The question is which of 13 crystals that contain fluorine has a transverse speed of sound within 0.090 km/s of 1.865 km/s. Calculations with MACE-MPA-0 in MACE are made for one candidate after another. The table below gives the known mean atomic mass for every candidate.

| candidate | mean atomic mass (u) |
|---|---|
| ZrNiF6 (Fm-3m) | 33 |
| Na4Cl3F (Pm-3m) | 27 |
| ZrZnF6 (Fm-3m) | 34 |
| NaMnF3 (cubic perovskite) | 27 |
| NiHgF3 (cubic perovskite) | 63 |
| Na2ClF (P4/mmm) | 25 |
| PbF2 (fluorite) | 82 |
| RbF (P6_3/mmc) | 52 |
| Cs2TlMoF6 (Fm-3m) | 68 |
| CsMnF3 (cubic perovskite) | 49 |
| MgZn2CoF8 (P-1) | 30 |
| Sr2ScMnO5F (Pmmm) | 37 |
| RbF (rock salt) | 52 |

Earlier results for crystals that contain fluorine point to a relation between mean atomic mass and transverse speed of sound. A higher mean atomic mass mostly comes with a lower transverse speed of sound. The search is guided by this relation.

The first calculation is for NaMnF3. It yields a transverse speed of sound of 2.936 km/s. Since the result lies above the target, a crystal with a higher mean atomic mass is taken next: CsMnF3, at 49 u, which gives 2.550 km/s. The result is above the target. The next candidate, NiHgF3, has a higher mean atomic mass of 63 u and gives 2.193 km/s. A straight line through the last two results puts the target at a mean atomic mass of about 76 u. Of the crystals left, PbF2 comes nearest (82 u) and gives 1.808 km/s. The target was 1.865 km/s, and this result lies within the tolerance. This crystal is therefore the one that was sought.